### Candidates from films with (11-20) faces that contain yttrium for a required density of states near the Fermi level

Search over 12 films with (11-20) faces that contain yttrium for a density of states near the Fermi level of 2.1 states/eV per atom, to within 0.1 states/eV per atom. Calculations: PBEsol in VASP, one crystal at a time.

Earlier calculations already give the mean nearest-neighbour distance of every candidate. Listed below.

| candidate | crystal structure | film | mean nearest-neighbour distance (Å) |
|---|---|---|---|
| Y2MgC2(11-20) | P-6m2 | 5.6 Å | 2.23 |
| Y2AlB6(11-20) | – | 10 Å, Al at the surface | 2.04 |
| YScC(11-20) | – | 7 Å, Sc at the surface | 2.19 |
| LuYPCl(11-20) | R3m | 7.8 Å | 2.66 |
| Li3Y2(11-20) | – | 8 Å, Y at the surface | 3.04 |
| Y2ZrB6(11-20) | – | 10 Å, Zr at the surface | 2.04 |
| Y2C(11-20) | – | 7 Å, Y at the surface | 2.28 |
| Lu2YB6(11-20) | – | 10 Å, Y at the surface | 2.02 |
| Y3Si2I(11-20) | P-3m1 | 8.3 Å | 2.80 |
| Y2HfB6(11-20) | – | 10 Å, Hf at the surface | 2.04 |
| YTiC(11-20) | – | 7 Å, Ti at the surface | 2.12 |
| Y(11-20) | hcp | 5.4 Å | 3.36 |

Guide for the search: among films with (11-20) faces that contain yttrium, the mean nearest-neighbour distance and the density of states near the Fermi level have mostly risen together in earlier results, a larger mean nearest-neighbour distance going with a higher density of states near the Fermi level.

First candidate: Y2AlB6(11-20), density of states near the Fermi level 0.3 states/eV per atom. Too low, so next a crystal with a larger mean nearest-neighbour distance: Y(11-20) (mean nearest-neighbour distance 3.36 Å), which gives 2.1 states/eV per atom. This crystal meets the target of 2.1 states/eV per atom. Search ended after two runs.